### Selecting a crystal with a target effective electron mass from crystals that contain tellurium

To identify a crystal with an effective electron mass of 0.382 mₑ (tolerance 0.020 mₑ) among 13 crystals that contain tellurium, PBE calculations were run in SIESTA for one candidate at a time. Earlier calculations had given the minimum direct gap of every candidate. These values are collected in the following table.

| candidate | structure | minimum direct gap (eV) |
|---|---|---|
| Mg6Te5Se | P-3m1 | 1.012 |
| Na2YTe2F | Cmmm | 1.259 |
| ZnCdTe2 | P-4m2 | 0.912 |
| Ba2GeTe3 | P-3m1 | 0.626 |
| Li2YTe2F | Cmmm | 0.974 |
| TaCu3Te4 | P-43m | 1.603 |
| Cd2Pb8Te5S5 | Cm | 1.011 |
| ZnPbTeSe | P3m1 | 1.145 |
| GaSbTe3 | Cc | 0.640 |
| Zn5HgTe6 | P3m1 | 0.512 |
| Mg2Hg2Te3Se | Fmm2 | 0.672 |
| HgPbTe2 | R3m | 0.791 |
| ZnHg2Pb3Te6 | P3m1 | 0.465 |

The choice was guided by earlier results for crystals that contain tellurium, in which a larger minimum direct gap mostly went with a larger effective electron mass.

The first candidate was Mg6Te5Se, for which the effective electron mass came out as 0.208 mₑ. As the last result was too low, the search moved to a larger minimum direct gap and took ZnPbTeSe (1.145 eV), giving 0.369 mₑ. This value agreed with the target of 0.382 mₑ within the tolerance, and the crystal was taken as the one sought.